For Hf2AlGa (Cmmm), the volume per atom depends on the biaxial strain in the (010) plane. Runs with PBE in CP2K are used to find where it equals 18.841 Å³, within 0.030 Å³. Runs are possible at -1, 0, +1 and +2 % and at no other setting.

The first run, at 0 %, gives 18.666 Å³. The value so far is too low. It is known that stretching a crystal usually gives it more volume. The next setting is therefore +1 %, on the side this points to. It gives 18.848 Å³. This value is close enough to the target of 18.841 Å³. No further run is needed. An interpolation between the runs places the exact value of 18.841 Å³ near +0.96 %.